The aim is to find the pressure at which ZrTi3O8 (C2/m) has a density of 4.72 g/cm³, to within 0.01 g/cm³. Calculations were performed with PBE using CP2K. Calculations are available only at the following settings: 0, 3, 6 and 12 GPa.

Starting at 0 GPa, the value obtained is 4.47 g/cm³.

As pressure raises the density, and the value obtained so far was too low, the search continued with 6 GPa. The result was 4.60 g/cm³.

From the last two points, a linear estimate puts the target at roughly 11.5 GPa. The nearest setting is 12 GPa, where the result is 4.72 g/cm³.

The search therefore ends, having required three runs in total.